# The bulk modulus across crystals of space group Cmmm and the search for a desired value

To identify, among 13 crystals of space group Cmmm, a crystal with a bulk modulus of 258.2 GPa to within 2.0 GPa, MACE-MPA-0+D3(BJ) calculations in MACE 0.3.16 are carried out for one candidate after another.

The mean nearest-neighbour distance of every candidate is already known from previous calculations. The values are as follows.

\begin{tabular}{lr}
\hline
candidate & mean nearest-neighbour distance (Å) \\
\hline
SrCaHf2O6 & 2.1653 \\
HfTeO4 & 2.1097 \\
LiTa2AgO6 & 2.0873 \\
Sc3GaN4 & 2.1913 \\
SiGeO4 & 1.8157 \\
SnTeO4 & 2.1107 \\
VAlO4 & 1.8884 \\
SiGe2SnO8 & 1.8659 \\
SiGe2PbO8 & 1.8804 \\
K2PtI2Br2 & 2.7703 \\
Lu3NbO7 & 2.0779 \\
TaPO4 & 1.8290 \\
Al2TeO6 & 1.8807 \\
\hline
\end{tabular}

Earlier results for crystals of space group Cmmm show that those with a larger mean nearest-neighbour distance mostly have a lower bulk modulus, and this guides the choice of candidate.

Starting with K2PtI2Br2, one obtains a bulk modulus of 11.3 GPa. As the result falls short of the target, the next candidate should have a smaller mean nearest-neighbour distance. SiGeO4, with 1.8157 Å, yields 258.3 GPa. The target of 258.2 GPa is matched to within the tolerance, and the search among the crystals stops here.